# Finding a suitable band gap among crystals that contain hafnium

Among 10 crystals that contain hafnium, we look for one with a band gap of 3.0 eV, within 0.1 eV. The band gap is calculated with PBE using CP2K, for one candidate after another. Before these calculations, the structures had been relaxed with another method, LDA. We start from the mean atomic mass, which is known for all candidates. It is listed here:

```json
[
  {"candidate": "HfTiSiGeO8", "structure": "I-4m2", "mean atomic mass (u)": 38},
  {"candidate": "HfTiO4", "structure": "I-4m2", "mean atomic mass (u)": 48},
  {"candidate": "Hf2Nb3VN6", "structure": "P3m1", "mean atomic mass (u)": 64},
  {"candidate": "HfSi2N4", "structure": "R3m", "mean atomic mass (u)": 42},
  {"candidate": "HfTiO4", "structure": "Pmc2_1", "mean atomic mass (u)": 48},
  {"candidate": "Hf3Co3Si2Ge", "structure": "P-6", "mean atomic mass (u)": 93},
  {"candidate": "HfTiPb2O6", "structure": "P4/mmm", "mean atomic mass (u)": 74},
  {"candidate": "Zr2Hf4C3N3", "structure": "C2/m", "mean atomic mass (u)": 81},
  {"candidate": "Zr2Hf2TiN5", "structure": "I4mm", "mean atomic mass (u)": 66},
  {"candidate": "Hf2TaNbCN3", "structure": "P4mm", "mean atomic mass (u)": 86}
]
```

Among crystals that contain hafnium, earlier results show a general pattern: where the mean atomic mass is higher, the band gap is mostly smaller. This helps guide the search.

First we calculate Hf2Nb3VN6 and obtain 0.0 eV. As the value falls short of the target, a crystal with a lower mean atomic mass is chosen next. This is HfTiSiGeO8, at 38 u, and the result is 3.0 eV. Since the result lies within the tolerance of the target, this is the crystal we were searching for.